**Finding the biaxial strain in the (0001) plane that gives GeSn (R-3m) the density I want**

The question is at which biaxial strain in the (0001) plane the density of GeSn (R-3m) reaches 5.186 g/cm³, within 0.010 g/cm³, and PET-MAD-S 1.6 calculations in UPET 0.3.1 are used to find it. Keep in mind that the available settings are limited to 0, +1, +2 and +3 %.

The first run, at 0 %, gives 5.393 g/cm³. The value so far is too high, and since stretching a crystal usually lowers its density, the next setting to try is +2 %, which gives 5.259 g/cm³. From a straight line through the last two runs, the target should be met at around +3.1 %. The closest setting is +3 %, and it gives 5.191 g/cm³. That meets the target within the tolerance, so we can stop here.